Which of 12 crystals of space group C2/m has a band gap of 1.287 eV, within 0.100 eV? To find out, we calculate the band gap with PBE in VASP 6.6.1 for one candidate after another. All crystal structures were first relaxed with PBE+D3(BJ), and the calculations were then done on those structures. For all candidates the mean atomic mass is already known. It is listed here.

\begin{tabular}{lr}
\hline
candidate & mean atomic mass (u) \\
\hline
Sn3Se2S4 & 71 \\
ZnCdCl4 & 53 \\
Ni2CuI6 & 105 \\
BiSbS3 & 85 \\
As2Se3 & 77 \\
GaInSe2 & 86 \\
NbSe2Br2 & 82 \\
MgCdCl4 & 46 \\
NbS2Cl2 & 46 \\
Hg6Si2O7 & 91 \\
HfTeSe & 128 \\
ZrSnN2Cl2 & 51 \\
\hline
\end{tabular}

The choice is guided by what earlier results show for crystals of space group C2/m: where the mean atomic mass is higher, the band gap is mostly smaller.

We start with GaInSe2. Its band gap is 0.665 eV. The value lies below the target. The next candidate, Sn3Se2S4, has a lower mean atomic mass of 71 u and yields 0.804 eV. Too low. Moving to a lower mean atomic mass, the search takes ZrSnN2Cl2, at 51 u, which returns 1.302 eV. This crystal meets the target of 1.287 eV, and the search stops after three runs.